Finding the biaxial strain in the (001) plane that gives ZnO (zinc blende) a desired volume per atom

To find out which biaxial strain in the (001) plane gives ZnO (zinc blende) a volume per atom of 11.91 Å³, within 0.01 Å³, we carry out a series of PBEsol calculations in VASP 6.6.1. Calculations are available only at the following settings: -0.75, 0, +0.75 and +1.5 %.

The first run, at 0 %, gives 11.84 Å³. With the result too low, we can rely on a simple physical fact: stretching a crystal usually gives it more volume. The setting that this suggests next is +0.75 %, and it gives 11.88 Å³.

From a linear estimate based on the last two runs, the target should be reached near +1.31 %. The closest setting we can use is +1.5 %, and it yields 11.91 Å³. This is within the tolerance, so the search ends here after three runs.